At which biaxial strain in the (001) plane does the volume per atom of La2TeO2 (I4/mmm) reach 21.59 Å³, within 0.06 Å³? We answer this with PBEsol calculations in VASP 6.6.1. Only the settings 0, +1.5, +3 and +4.5 % can be computed, and the search is restricted to them.

A first run at +1.5 % yields 21.96 Å³. So far the result is too high. It is known that stretching a crystal usually gives it more volume. This points to 0 % as the next setting, which yields 21.58 Å³. With this, the target is met and the search is complete.